Locating a crystal with a given mean nearest-neighbour distance among crystals that contain zirconium

Using r2SCAN in VASP 6.6.1, we calculate the mean nearest-neighbour distance of 8 crystals that contain zirconium one at a time until one comes to 2.14 Å, within 0.01 Å.

For each candidate the mean atomic mass is known in advance, as shown in the following table.

| candidate | mean atomic mass (u) |
|---|---|
| Zr2Al (I4/mcm) | 69.8 |
| Zr2VWO8 (Cmmm) | 45.4 |
| ZrHfSn2O6 (P4/mmm) | 60.3 |
| ZrHf5N6 (C2/m) | 89.0 |
| SrZrVPbO6 (F-43m) | 53.3 |
| ZrHfTiAlN (Amm2) | 71.7 |
| BaSrZrVO6 (F-43m) | 46.3 |
| Zr4HF3 (I-42m) | 52.9 |

In earlier results for crystals that contain zirconium, candidates with a higher mean atomic mass have mostly had a larger mean nearest-neighbour distance, which points the search in a useful direction.

Our first choice is ZrHfTiAlN. Its mean nearest-neighbour distance is 2.31 Å. The value exceeds the target, so we turn to a crystal with a lower mean atomic mass. For Zr2Al, at 69.8 u, the result is 2.85 Å. The result for Zr2Al moved away from the target, against the rule of thumb, so the mean atomic mass is evidently not all that counts. We continue the search. To bring the value down, we pick BaSrZrVO6, whose mean atomic mass of 46.3 u is lower. This yields 2.14 Å. So this crystal is the answer, matching 2.14 Å closely enough.